# Finding a crystal with a set density among crystals that contain arsenic

To find which of 11 crystals that contain arsenic reaches a density of 5.553 g/cm³ within 0.070 g/cm³, we ran r2SCAN calculations in VASP 6.6.1, one candidate at a time.

The candidates and their already known mean atomic masses were as follows.

```
candidate	mean atomic mass (u)
Al7BSb4As4 (Pm)	61.65
Sn2AsP (R3m)	85.83
Be2GeSnAs4 (I-4)	63.63
Ga3Sb2As (P3m1)	87.94
AlGa2AsP2 (P3m1)	50.55
Al2AsP (Pm)	39.96
GaB2SbAs2 (I-4m2)	60.49
Al8SbAs4PN2 (Fmm2)	43.52
GaIn2SbAs2 (Imm2)	95.16
Al2SbAs (R3m)	62.66
K3Ag3As2 (R-3m)	73.84
```

For crystals that contain arsenic, earlier results indicated that the density is mostly higher where the mean atomic mass is higher. The choice was guided by this.

The search began with Al7BSb4As4. Its density was 4.102 g/cm³. The result fell short of the target, so we went to GaIn2SbAs2, whose mean atomic mass of 95.16 u is higher. It gave 5.535 g/cm³. This crystal met 5.553 g/cm³, which ended the search after two runs.